For Pb2SeS (single layer), the aim was to find the biaxial strain in its plane at which the electron affinity came to 2.89 eV, to within 0.01 eV. This was done by calculations with r2SCAN, using GPAW 26.7.0. The atomic positions and cells had been relaxed with LDA before the present calculations were made. No settings other than 0, +0.5, +1 and +2 % could be used for the runs.

The search began at 0 %, where the value came out at 2.72 eV. The opening run sat at the limit of the available settings and fell short of the target. With every remaining setting lying on one side, +0.5 % followed and gave 2.76 eV. A straight line through the two most recent runs met the target at roughly +2.13 %. Since +2 % was the nearest available setting, it was taken next. It gave 2.89 eV. This result met the target of 2.89 eV within the tolerance, which ended the search after three runs.